# Crystals of space group Pm that contain phosphorus: screening by shear modulus

The aim is a shear modulus of 25.17 GPa, within 0.90 GPa, among 14 crystals of space group Pm that contain phosphorus. Each candidate gets its own PET-MAD-S 1.6 calculation in UPET. Formation energies for each candidate, from earlier calculations:

```
candidate      formation energy (eV/atom)
Al7GaP8                            -0.704
AlGa7SbAs5P2                       -0.436
NaLaZnCd3P4                        -0.651
Ga6Sb3AsP2                         -0.304
Ca12As3PN4                         -1.286
NaLaZn2Cd2P4                       -0.656
AlGa5As3PN2                        -0.293
Al12Sb2As9P                        -0.543
Al3GaSb2AsP                        -0.389
In8Sb3P5                           -0.269
Al2In8Sb3AsP6                      -0.307
GaIn5Sb3As2P                       -0.269
GaIn3SbP3                          -0.292
Al4Sb2AsP                          -0.426
```

Among crystals of space group Pm that contain phosphorus, a higher formation energy has mostly gone with a lower shear modulus in earlier results, so the choice is made with that in mind.

AlGa5As3PN2 is calculated first and gives 51.85 GPa. The result lies above the target, so the search moves to a higher formation energy. In8Sb3P5, at -0.269 eV/atom, gives 25.33 GPa. This is the crystal we were looking for, so the search stops here.